Goal: a mean nearest-neighbour distance of 2.06 Å, to within 0.04 Å. The candidates are 8 crystals that contain cadmium. r2SCAN calculations in VASP are run for one at a time. For every candidate, the mean atomic mass is known in advance:

```
candidate     structure  mean atomic mass (u)
Cd4SeS3              Pm                 78.10
Cd2Bi2S4IBr          Cm                 97.78
CdSnO3               Cm                 55.82
Zn2Cd2TeSe3          Cm                 90.01
YCdAu2          Heusler                148.81
LiCdH2           P4/mmm                 30.34
NbCd3        Cu3Au type                107.53
ZnCdHgS3             Cm                 79.09
```

Among crystals that contain cadmium, a higher mean atomic mass mostly goes with a larger mean nearest-neighbour distance. Earlier results show this. We use it to pick the next candidate. The first candidate is Cd2Bi2S4IBr. Its mean nearest-neighbour distance comes out at 2.66 Å. That is too high. So a crystal with a lower mean atomic mass comes next: LiCdH2, whose mean atomic mass is 30.34 u. It gives 2.09 Å. That is close enough to 2.06 Å. The search ends after two runs.